## Selecting from crystals of space group R3m that contain oxygen a crystal of given minimum direct gap

We seek, among 8 crystals of space group R3m that contain oxygen, a crystal with a minimum direct gap of 3.7 eV to within 0.1 eV. Each candidate is calculated in turn with PBE, using VASP. The table below gives the formation energy of every candidate, taken from earlier calculations.

```
candidate   formation energy (eV/atom)
ScZnInO4                        -2.181
ZnAlInO4                        -2.034
ZnAlGaO4                        -2.024
Zn2Ga2CdO6                      -1.473
ZrTiPb2O6                       -2.406
ZnAlTlO4                        -1.673
MgHfZn3O6                       -2.167
LuAlO3                          -3.198
```

Earlier results for crystals of space group R3m that contain oxygen show that those with a higher formation energy mostly have a smaller minimum direct gap. This guides the choice among the candidates. The search starts with ScZnInO4, and the result is 1.7 eV. This is too low, so a crystal with a lower formation energy comes next: LuAlO3, whose formation energy is -3.198 eV/atom. It gives 3.7 eV. That agrees with 3.7 eV within the tolerance, so this crystal is the one we were looking for.